Using PBEsol in VASP 6.6.1, I searched for the biaxial strain in the (10-10) plane at which TaNbC2 (P-6) has a mean nearest-neighbour distance of 2.1549 Å, within 0.0010 Å. Keep in mind that calculations could only be done for -3, -2, -1 and 0 %.

Starting at −2 %, the result is 2.1391 Å. Given that stretching a crystal usually moves its atoms apart and that the result is too low, −1 % is next. That run returned 2.1478 Å. A straight line through the last two runs reaches the target at about −0.2 %. The nearest available setting is 0 %, which gives 2.1552 Å. That matches 2.1549 Å within tolerance, so the search is done.